Search over 14 crystals that contain tungsten for a mean nearest-neighbour distance of 2.0582 Å within 0.0300 Å. Method: PBEsol in VASP, one candidate per run.

Known mean atomic mass of each candidate:

\begin{tabular}{lrr}
\hline
candidate & structure & mean atomic mass (u) \\
\hline
HfTiW2Mo2 & Imm2 & 130.99 \\
WMo6 & C2/m & 108.51 \\
Ti3W2Si3 & P6\_3/mcm & 74.44 \\
ZrTiW2C4 & C2/m & 69.35 \\
NbWGe4 & P4/mmm & 94.54 \\
W3PN2 & P-62c & 101.75 \\
VWSi4 & C2/m & 57.85 \\
W5Mo & C2/m & 169.19 \\
TiTaWN3 & Pm & 75.78 \\
Ca3WO6 & R-3 & 40.01 \\
Ga3W & I4/mmm & 98.25 \\
Mg6WSO12 & R-3 & 27.69 \\
ReW2O9 & Cmmm & 58.16 \\
TaW2Mo2 & C2/m & 148.11 \\
\hline
\end{tabular}

Guide: for crystals that contain tungsten, earlier results show a larger mean nearest-neighbour distance mostly where the mean atomic mass is higher.

First: W3PN2, giving 2.2492 Å. To come down, the search turns to a lower mean atomic mass: TiTaWN3 (mean atomic mass 75.78 u) yields 2.1505 Å. A linear estimate places the target near a mean atomic mass of 51.49 u. Of the remaining candidates, VWSi4 (57.85 u) is closest and yields 2.5565 Å. The result for VWSi4 moved away from the target, against the rule of thumb, so mean atomic mass is not all that counts. The search continues. To come down, the search turns to a lower mean atomic mass: Mg6WSO12 (mean atomic mass 27.69 u) yields 1.8609 Å. Linear estimate from the last two results: mean atomic mass about 36.24 u. Closest remaining: Ca3WO6 at 40.01 u, result 2.0404 Å. This is the crystal sought. The search took five runs.